This search looked among 11 crystals that contain platinum for one with a maximum zone-centre phonon frequency without LO shift of 147.3 cm⁻¹, within 9.0 cm⁻¹. Candidates were calculated one after another using SevenNet-l3i5 in SevenNet 0.13.0. Values of the mean nearest-neighbour distance were available from earlier calculations for all candidates. They are collected in the table below.

| candidate | mean nearest-neighbour distance (Å) |
|---|---|
| PtPb (P6/mmm) | 2.917 |
| MnPt3 (Cu3Au type) | 2.782 |
| Pt2Sb (P4/nmm) | 2.727 |
| AuPt2 (CdI2 type) | 2.805 |
| Cd2AuPtPb2 (F222) | 2.947 |
| MnAl5Co2NiPt (Pm) | 2.487 |
| PtMoSe4 (Cmmm) | 2.533 |
| PdPtGe (P-62m) | 2.539 |
| Fe2Pd3Pt3 (P4mm) | 2.724 |
| Ni3Pt2RuSi3 (Amm2) | 2.349 |
| Nb3AlPtMo3 (R3) | 2.607 |

The choice of the next candidate was guided by earlier results for crystals that contain platinum: in these, a larger mean nearest-neighbour distance was mostly found together with a lower maximum zone-centre phonon frequency without LO shift.

First, Ni3Pt2RuSi3 was calculated, giving 390.1 cm⁻¹. Being too high, this pointed to a crystal with a larger mean nearest-neighbour distance. The choice was PtPb, with 2.917 Å, and it gave 168.7 cm⁻¹. This was too high, so a crystal with a larger mean nearest-neighbour distance came next: Cd2AuPtPb2, with a mean nearest-neighbour distance of 2.947 Å. It gave 150.1 cm⁻¹. With this, the crystal matching 147.3 cm⁻¹ had been found, after three runs.